Finding the biaxial strain in the (0001) plane at which AlN (wurtzite) reaches a set strain normal to the plane

Sought is the biaxial strain in the (0001) plane that brings the strain normal to the plane of AlN (wurtzite) to −0.44 %, to within 0.08 %, as calculated with PBE in VASP. Only the following settings are available: -1.5, -0.75, +0.75 and +1.5 %.

Starting at −0.75 %, the result is 0.40 %.

Here the value is too high. It is known that a crystal that is stretched in a plane usually gets thinner across it, so +1.5 % is chosen next. The run gives −0.85 %.

From the last two runs, a linear estimate gives about +0.76 %. Of the settings available, +0.75 % is nearest: −0.42 %.

That result is close enough to the target of −0.44 %, and the search stops after three runs.